The search looks for the biaxial strain in the (100) plane that brings the density of YIn3N4 (Cmmm) to 7.38 g/cm³ within 0.01 g/cm³, using PBE calculations in VASP 6.6.1. Calculations can be run at -1.5, -0.75, 0, +0.75 and +1.5 % and at no other settings.

Run 1 at 0 %: 7.53 g/cm³. With the value too high, the search moves toward +0.75 % because stretching a crystal usually lowers its density. That run gives 7.46 g/cm³. A straight line through the last two runs reaches the target at about +1.61 %. The nearest available setting, +1.5 %, gives 7.38 g/cm³. The result lies within the tolerance of the target, and the search stops after three runs.

All runs from the steps above are collected here in the order of execution.

```
strain (%)  density (g/cm³)
0                      7.53
0.75                   7.46
1.5                    7.38
```